This section searches 10 crystals that contain silicon for a longitudinal speed of sound of 5.7 km/s, with a tolerance of 0.1 km/s. We compute the longitudinal speed of sound of one candidate after another with PET-MAD-S 1.6 in UPET. The following table gives, for every candidate, the mean nearest-neighbour distance known from earlier calculations.

| candidate | structure | mean nearest-neighbour distance (Å) |
|---|---|---|
| NbMoSiC | R3m | 2.27 |
| Hf3TaSi3Ge | Pm | 2.56 |
| TaNbSi2 | R-3m | 2.55 |
| Si3Ge2Sn | P3m1 | 2.43 |
| Ti2Pt2SiGe | R3m | 2.54 |
| Zr5SiN8 | R-3m | 2.05 |
| HfTi7Si8 | Pm | 2.48 |
| MoSiC2 | R3m | 1.92 |
| TiPdSi2 | Pmn2_1 | 2.53 |
| SiGe3 | P-4m2 | 2.42 |

The choice of the next candidate follows a trend seen in earlier results for crystals that contain silicon: a larger mean nearest-neighbour distance mostly comes with a lower longitudinal speed of sound.

We take TaNbSi2 first and obtain a longitudinal speed of sound of 5.4 km/s.

The value lies below the target. We therefore choose HfTi7Si8, with a smaller mean nearest-neighbour distance of 2.48 Å, and obtain 7.2 km/s.

The last two results, joined by a straight line, point to a mean nearest-neighbour distance of about 2.54 Å. Of the candidates left, Ti2Pt2SiGe (2.54 Å) comes closest, and its calculation returns 5.2 km/s.

Drawing a straight line through the two latest results, we expect the target at a mean nearest-neighbour distance of roughly 2.52 Å. TiPdSi2, with 2.53 Å, lies nearest among the rest. It yields 5.8 km/s.

Here the result agrees with the target of 5.7 km/s, which identifies this crystal as the one sought.